Search over biaxial strain in the (001) plane for MgF2 (rutile): the band gap should come to 6.78 eV within 0.02 eV. Calculations: LDA, SIESTA. Calculations can be done at -2, -1, 0, +1 and +2 % only.

At +2 % the calculation gives 6.68 eV. The first run used a setting at one end of the available range, and its value came out too low. Only settings on one side remain, so the next run uses 0 %. It gives 6.83 eV. A straight line through the last two runs reaches the target at about +0.7 %. Nearest available setting: +1 %, giving 6.75 eV. The search ends without a match. 0 % and +1 % are neighbours among the available settings, and their results bracket 6.78 eV without either falling within the tolerance. Closest is +1 %, with 6.75 eV. Linear interpolation puts the target at about +0.6 %.